**Matching a target density of states near the Fermi level within crystals of space group P-3m1**

Using LDA in Elk 10.4.9, I calculate the density of states near the Fermi level of one candidate at a time, looking among 10 crystals of space group P-3m1 for a value of 0.89 states/eV per atom within 0.02 states/eV per atom. All calculations start from structures relaxed with rev-vdW-DF2. The mean atomic mass is already known for each candidate, as listed below.

| candidate | mean atomic mass (u) |
|---|---|
| Ga2Ge2Se5 | 76 |
| Ga2Ge2Te5 | 103 |
| PdReTe4 | 134 |
| Ga2Ge2S5 | 49 |
| MoSnS4 | 57 |
| TiMo2Se6 | 79 |
| PbP | 119 |
| MoSnTe4 | 121 |
| BSbAs2 | 71 |
| PdMoTe4 | 119 |

I rely on a trend from earlier results for crystals of space group P-3m1: those whose mean atomic mass is higher mostly have a density of states near the Fermi level that is higher.

First, Ga2Ge2Te5: 0.39 states/eV per atom. Too low. I pick PdReTe4, with a higher mean atomic mass of 134 u, and get 0.89 states/eV per atom. This crystal fits the requirement. Search complete.